**Which of the crystals of space group P3m1 has the wanted volume per atom**

Of 11 crystals of space group P3m1, one is sought whose volume per atom is 23.1 Å³, within 0.8 Å³. Runs use PBE in the unnamed plane-wave code, one candidate after another.

The candidates, with their known mean atomic mass:

```
candidate	mean atomic mass (u)
ZnHgTeSe	118.1
Cd4SeS3	78.1
Zn4Cd4SeS7	63.4
GaAlAs2	61.6
FeCo6Ni5	58.6
AlBPN	20.7
TiCo6Si3Ge3	54.1
NaCuCl2	39.4
Zn5CdTe6	100.4
ZrCrMoN3	46.9
Sc2Al3InN6	30.8
```

Earlier results for crystals of space group P3m1 show that those with a higher mean atomic mass mostly have a larger volume per atom. This guides the choice here, though the rule is drawn from crystals of space group P3m1 only.

The search starts with Zn5CdTe6, whose volume per atom comes out at 30.6 Å³. Since the value is too high, Cd4SeS3 is chosen for its lower mean atomic mass of 78.1 u. Its result is 26.9 Å³. A straight line through the two latest results meets the target at a mean atomic mass of about 55.2 u. TiCo6Si3Ge3 (54.1 u) is the nearest still untried, and it gives 12.4 Å³. Linear estimate from the last two results: a mean atomic mass of about 71.8 u. The closest remaining candidate is Zn4Cd4SeS7, at 63.4 u. It gives 23.5 Å³. This is the crystal that was looked for, so the search ends here.